# Matching a target effective hole mass of SeC2S2N2 (Pnma) through adjustment of the biaxial strain in the (001) plane

At which biaxial strain in the (001) plane does the effective hole mass of SeC2S2N2 (Pnma) come to 2.453 mₑ, within a tolerance of 0.020 mₑ? Calculations with r2SCAN+D3(BJ), carried out in VASP, are used to answer this. Runs were possible at 0, +1.2, +2.4 and +3.6 % only, and the discussion below is confined to these settings.

Beginning at 0 %, the first run returns 2.281 mₑ. An extreme setting was chosen for the first run, and the result falls short of the target. Consequently the search is confined to one side of the range. The next run, at +2.4 %, returns 2.461 mₑ. As this value is within the tolerance of the target, the search is concluded, having required two runs in total.